Selecting one of the crystals of space group C2/m by its formation energy

Which of 11 crystals of space group C2/m has a formation energy of -1.3868 eV/atom, within 0.0500 eV/atom? The formation energy is calculated for one candidate at a time, with PET-OMat-S+D3(BJ) in UPET 0.3.1. For each candidate, the mean nearest-neighbour distance was calculated earlier. These values appear below.

| candidate | mean nearest-neighbour distance (Å) |
|---|---|
| Mg2SnBr6 | 2.72 |
| ZrSnN2Cl2 | 2.31 |
| Y2ScGaN4 | 2.26 |
| CuAsCl4 | 2.48 |
| Sc3InN4 | 2.23 |
| Sb6Te7Se2 | 2.93 |
| CuBiCl4 | 2.62 |
| GeSn2Se6 | 2.65 |
| AlAgCl4 | 2.39 |
| Sb4Te3Se3 | 2.89 |
| CuSbCl4 | 2.58 |

Among crystals of space group C2/m, a larger mean nearest-neighbour distance mostly goes with a higher formation energy, according to earlier results. The search made use of this.

1. The search begins with CuBiCl4, which gives -0.9390 eV/atom.
2. This is too high. A crystal with a smaller mean nearest-neighbour distance is next. This is AlAgCl4, with a mean nearest-neighbour distance of 2.39 Å. It gives -1.3692 eV/atom.

The crystal meets the condition. The search took two runs.